At which share of Ge replaced by P does the distance to the site's neighbours of Si3Ge5Sn2 (Imm2) reach 2.4103 Å, within 0.0050 Å? We answer this with GFN1-xTB calculations in tblite 0.8.0. The choice of settings is limited to 0, 4, 10 and 20 %.

We start at 10 % and obtain 2.3979 Å. This is too low, and one run does not show which way to go. A second run at 20 % gives 2.3569 Å. The wrong direction was taken. On the other side, at 4 %, the result is 2.4116 Å. This falls within the tolerance. The search is complete after three runs.